Finding the share of P replaced by Sb at which Al2AsP (P3m1) reaches the wanted density

Using PBEsol in VASP, I looked for the share of P replaced by Sb that brings the density of Al2AsP (P3m1) to 3.1 g/cm³, to within 0.1 g/cm³. I should say that runs are possible at 0, 33.3, 66.7 and 100 % and at nothing in between.

I started at 66.7 %, which gave 3.7 g/cm³.

This is above the target, but a single run doesn't show which way to move. A second run at 0 % gave 3.1 g/cm³.

This result is close enough to 3.1 g/cm³, so no further runs are needed. The search took two runs in total.